The aim of this search is an electron affinity of 3.61 eV within 0.10 eV among 9 films with (11-20) faces. The electron affinity of each candidate was calculated individually with LDA in VASP. Prior to these calculations, the crystal structures were relaxed with PBEsol. The band gap of each candidate is known from earlier calculations and is listed below.

| candidate | crystal structure | film | band gap (eV) |
|---|---|---|---|
| ScAl2InN4(11-20) | P3m1 | 6.6 Å | 1.5 |
| Y2SO2(11-20) | P-3m1 | 7.5 Å | 2.5 |
| MgSnO3(11-20) | R-3 | 10.6 Å | 1.3 |
| AlBSbAs(11-20) | P3m1 | 7.5 Å | 0.2 |
| GaSb(11-20) | wurtzite | 8.6 Å | 0.8 |
| AlIn2AsP2(11-20) | P3m1 | 6.1 Å | 0.5 |
| CuScO2(11-20) | – | 10 Å, Sc at the surface | 2.3 |
| In2TeC(11-20) | R3m | 7.9 Å | 0.6 |
| SiGe(11-20) | R-3m | 7.9 Å, H-capped | 1.1 |

For films with (11-20) faces, earlier calculations show that the electron affinity mostly falls as the band gap rises: a larger band gap usually comes with a smaller electron affinity. This guided my choice. For the first candidate, AlIn2AsP2(11-20), the calculation gives 4.98 eV. Since the result exceeds the target, the next candidate has a larger band gap. I took ScAl2InN4(11-20) (1.5 eV) and obtained 3.65 eV. That is within the tolerance of the target, and I stopped the search at this crystal.